The estimated Vickers hardness of 10 crystals of space group Cm is calculated one by one with MACE-MPA-0 (MACE 0.3.16) until one reaches 14.90 GPa within 0.50 GPa.

Earlier calculations give the following bulk modulus for the candidates.

| candidate | bulk modulus (GPa) |
|---|---|
| Al3In2As4N | 74.2 |
| Si3Ge9Sn4 | 59.5 |
| AlGaIn4As6 | 56.2 |
| AlGa3P2N2 | 86.5 |
| Si6GeSn2C3 | 91.0 |
| GaIn5As6 | 53.0 |
| Al5GaP3N3 | 108.9 |
| Al3Ga4As7 | 72.9 |
| B4PN3 | 242.0 |
| Al6Sb5As | 54.8 |

Guide for the search: in earlier results for crystals of space group Cm, estimated Vickers hardness mostly rises with bulk modulus, a higher bulk modulus going with a higher estimated Vickers hardness. GaIn5As6 first. Result 3.26 GPa. Below target, so higher bulk modulus next: B4PN3, bulk modulus 242.0 GPa, gives 20.33 GPa. Above target, so lower bulk modulus next: Si6GeSn2C3, bulk modulus 91.0 GPa, gives 5.51 GPa. This is too low, so the next candidate has a higher bulk modulus: Al5GaP3N3, with 108.9 GPa. It gives 6.54 GPa. Search closed without a match. From the results so far and the rule guiding the search, the wanted crystal should have a bulk modulus between 108.9 GPa and 242.0 GPa. None of the untried candidates falls in that range. Closest result: B4PN3, at 20.33 GPa. Stopped after four runs.